We look among 10 films that contain phosphorus for one with an electron affinity of 4.29 eV, to within 0.03 eV. Each candidate is calculated separately with rSCAN in GPAW 26.7.0. Structural relaxation was done separately, with PBEsol, ahead of the calculations reported here.

From earlier calculations, the band gap of each candidate is already known:

```
candidate         crystal structure    film  band gap (eV)
GaP(110)                zinc blende  15.4 Å          1.362
AlGaInP3(11-20)                P3m1   7.9 Å          1.614
AlP(110)                zinc blende   7.7 Å          1.720
AlGa2AsP2(11-20)               P3m1   3.9 Å          2.164
GaInP2(11-20)                   R3m   8.0 Å          1.583
Al2GaAsP2(010)                 Imm2  17.6 Å          1.256
Ga4Sb2AsP(010)                   Cm   6.2 Å          0.291
Al4AsP3(010)                     Cm   3.9 Å          2.462
GaAlP2(100)                  Pmn2_1   7.7 Å          2.174
BP(10-10)                  wurtzite   8.3 Å          0.855
```

We rely on a trend seen earlier for films that contain phosphorus: where the band gap is larger, the electron affinity is mostly smaller. This helps decide which candidate comes next.

We start with AlGa2AsP2(11-20). It gives 3.76 eV. That is below the target, so the next candidate should have a smaller band gap: GaP(110), whose band gap is 1.362 eV. It gives 4.28 eV. This is close enough to the target, and the search among the candidates ends here after two runs.